## Which pressure gives Sb4Te5Se (Cm) the wanted lattice parameter c

Search for Sb4Te5Se (Cm): at what pressure is the lattice parameter c equal to 9.359 Å, within 0.030 Å? Each run is a rev-vdW-DF2 calculation in Quantum ESPRESSO. Runs are available only at 0, 1, 2, 3 and 4 GPa.

The search starts at 0 GPa. The result is 9.843 Å.

So far the value is too high. The search moves to 1 GPa because pressure usually shortens the lattice parameters. Result: 9.618 Å.

A straight line through the last two runs reaches the target at about 2.2 GPa. The nearest setting available is 2 GPa. It gives 9.465 Å.

The last two runs, joined by a straight line, point to about 2.7 GPa. The closest available setting is 3 GPa, which gives 9.343 Å.

That is close enough to 9.359 Å. Search done after four runs.